Here we have 9 crystals that contain gallium, and we want the one whose maximum zone-centre phonon frequency without LO shift is 296.1 cm⁻¹, give or take 20.0 cm⁻¹. The maximum zone-centre phonon frequency without LO shift of each candidate gets calculated with PBEsol in VASP 6.6.1, one after the other.

So we start from what earlier calculations give for the mean nearest-neighbour distance of each candidate:

```json
[
  {"candidate": "Ga6SbAsP4", "structure": "Cm", "mean nearest-neighbour distance (Å)": 2.381},
  {"candidate": "AlGaIn2N4", "structure": "Pm", "mean nearest-neighbour distance (Å)": 1.965},
  {"candidate": "Al2Ga2Sb3As", "structure": "Fmm2", "mean nearest-neighbour distance (Å)": 2.544},
  {"candidate": "AlGa3SbP3", "structure": "R3m", "mean nearest-neighbour distance (Å)": 2.413},
  {"candidate": "GaAg2Au", "structure": "P-6m2", "mean nearest-neighbour distance (Å)": 2.788},
  {"candidate": "Ga3In2As5", "structure": "Cm", "mean nearest-neighbour distance (Å)": 2.488},
  {"candidate": "GaAu3", "structure": "Cu3Au type", "mean nearest-neighbour distance (Å)": 2.871},
  {"candidate": "Al2GaBP4", "structure": "Pmm2", "mean nearest-neighbour distance (Å)": 2.241},
  {"candidate": "GaP", "structure": "R-3m", "mean nearest-neighbour distance (Å)": 2.286}
]
```

Because earlier results for crystals that contain gallium show a larger mean nearest-neighbour distance mostly paired with a lower maximum zone-centre phonon frequency without LO shift, the mean nearest-neighbour distance guides which candidate to try.

Our first calculation is for AlGaIn2N4, which comes to 694.1 cm⁻¹. That is too high, so a crystal with a larger mean nearest-neighbour distance comes next: Al2Ga2Sb3As, with a mean nearest-neighbour distance of 2.544 Å. It gives 338.4 cm⁻¹. The value is too high. A crystal with a larger mean nearest-neighbour distance is taken next, GaAg2Au (2.788 Å), and gives 191.5 cm⁻¹. So this is where the search ends up after three runs. From the results so far and the rule we used to steer it, the crystal we want should have a mean nearest-neighbour distance between 2.544 Å and 2.788 Å, with 296.1 cm⁻¹ as the goal. None of the candidates we haven't tried yet falls inside that range. The closest result was for Al2Ga2Sb3As, at 338.4 cm⁻¹.